### Finding the biaxial strain in the (100) plane that gives AlGa5As3P3 (Pm) the wanted volume per atom

At what biaxial strain in the (100) plane does AlGa5As3P3 (Pm) reach a volume per atom of 22.55 Å³, within 0.03 Å³? To find out, I run calculations with GFN1-xTB in tblite. The calculations can be set up at -2.25, -1.5, -0.75 and 0 %, and at no other settings.

I start at 0 %, which gives 22.89 Å³. The value so far is too high. Since stretching a crystal usually gives it more volume, the next run moves to -1.5 %, which gives 22.54 Å³. The target of 22.55 Å³ is now met within the tolerance, so the search ends after two runs.